## Search of crystals of three elements for a set value of Debye temperature

Which of 12 crystals of three elements has a Debye temperature of 390 K, within 20 K? To answer this, the Debye temperature is calculated for one candidate at a time with PET-OMat-S in UPET 0.3.1. Previous calculations give the mean nearest-neighbour distance for each of the candidates. These values are set out in the table that follows.

| candidate | structure | mean nearest-neighbour distance (Å) |
|---|---|---|
| HfSiS | P4/nmm | 2.602 |
| Al3Bi2As | P3m1 | 2.634 |
| WSi4C5 | R3m | 1.908 |
| TiPN3 | Amm2 | 1.707 |
| CsSnCl3 | cubic perovskite | 3.051 |
| MnFe2Pt5 | I4/mmm | 2.737 |
| MnFeRh2 | Heusler | 2.626 |
| YIrC2 | Amm2 | 1.886 |
| Sc3CoCu2 | P-3m1 | 2.739 |
| InAgSn | P3m1 | 2.983 |
| MgBe3Te4 | P-43m | 2.529 |
| TiMoN | I4_1md | 2.036 |

In earlier results for crystals of three elements, a lower Debye temperature was mostly found where the mean nearest-neighbour distance was larger. This relation, limited to crystals of three elements, is used to select candidates. Beginning with CsSnCl3, the result is 169 K. The result is below the target, which points to a crystal with a smaller mean nearest-neighbour distance. MgBe3Te4, whose mean nearest-neighbour distance is 2.529 Å, gives 266 K. A linear estimate based on the last two results puts the required mean nearest-neighbour distance at about 1.862 Å. The nearest candidate left is YIrC2, with 1.886 Å, and the calculation gives 394 K. Being within the tolerance, this crystal satisfies the search, and no further candidates are examined.